The task is to find, among 12 crystals of space group Imma, a crystal whose density of states near the Fermi level is 1.3 states/eV per atom. A deviation of 0.1 states/eV per atom is allowed. The calculations use LDA in GPAW, one crystal after another. All structures were first relaxed. This was done with PBEsol.

We start from the mean atomic mass, which is known for all candidates:

| candidate | mean atomic mass (u) |
|---|---|
| CeCoRu | 100.0 |
| CaCd2 | 88.3 |
| WMoN | 97.9 |
| CaGa2 | 59.8 |
| CaLi2 | 18.0 |
| CeFeRu | 99.0 |
| AlCuPt | 95.2 |
| AlCuRu | 63.9 |
| CaZn2 | 56.9 |
| Si2C | 22.7 |
| Si2Sn | 58.3 |
| ZrAlCu | 60.6 |

To choose, we look at earlier results for crystals of space group Imma. There, a higher density of states near the Fermi level mostly goes with a higher mean atomic mass.

First we calculate CaZn2. This gives 0.5 states/eV per atom. The result lies below the target. So we turn to CeCoRu, which has a higher mean atomic mass of 100.0 u. Its value is 1.5 states/eV per atom. Draw a straight line through the last two points. It meets the target near a mean atomic mass of 91.4 u. The closest remaining candidate is CaCd2 (88.3 u). The result is 0.6 states/eV per atom. A straight line through the last two results puts the target at a mean atomic mass of about 97.4 u. Of the crystals left, WMoN comes nearest, with 97.9 u. It gives 0.5 states/eV per atom. The value for WMoN went away from the target. The mean atomic mass is clearly not the only factor. The search continues. We are too low. A crystal with a higher mean atomic mass should help. CeFeRu has 99.0 u and gives 1.4 states/eV per atom. This crystal meets the target of 1.3 states/eV per atom. We stop after five runs.